# Selection of a crystal with a given ionisation energy from sheets that contain hydrogen

This page records a search among 10 sheets that contain hydrogen for an ionisation energy of 5.246 eV, within 0.070 eV. Each candidate is calculated in turn with r2SCAN+D3(BJ) in VASP 6.6.1.

The band gap of each candidate, known from earlier calculations, is listed in the table below.

```
candidate,form,band gap (eV)
CaH2O2,2 layers,4.471
SnH4N2F2,single layer,4.333
Mg2H2O3,single layer,3.394
CdH2O2,4 layers,2.396
SiH,5 layers,2.288
LiHO,2 layers,4.646
ZnCdH4O4,2 layers,2.737
ScHO2,single layer,4.733
AlHO2,4 layers,5.203
MgH2O2,3 layers,4.093
```

The candidates were chosen with the help of a trend seen in earlier results for sheets that contain hydrogen: where the band gap is larger, the ionisation energy is mostly higher as well.

For MgH2O2, the first candidate, an ionisation energy of 4.654 eV is calculated.

Since the value is too low, a larger band gap is looked for. ScHO2 (4.733 eV) is chosen and gives 5.423 eV.

Fitting a straight line to the last two results gives a band gap of about 4.586 eV. So LiHO is next, at 4.646 eV. Its result is 5.273 eV.

The target of 5.246 eV is met within the tolerance, so this crystal is the one that was looked for.